The target is a volume per atom of 12.210 Å³ for Ba2SrTi3O9 (Amm2), with a tolerance of 0.040 Å³. The biaxial strain in the (001) plane is varied between runs, each calculated with PBEsol in Quantum ESPRESSO. At settings other than -2.4, -1.2, 0, +1.2 and +2.4 %, no runs could be done.

At 0 %, the first calculation yields 12.441 Å³.

It is known that stretching a crystal usually gives it more volume. With the current value too high, the search therefore moves to -1.2 %, where the result is 12.235 Å³. Since this value satisfies the tolerance, the search terminates after two runs.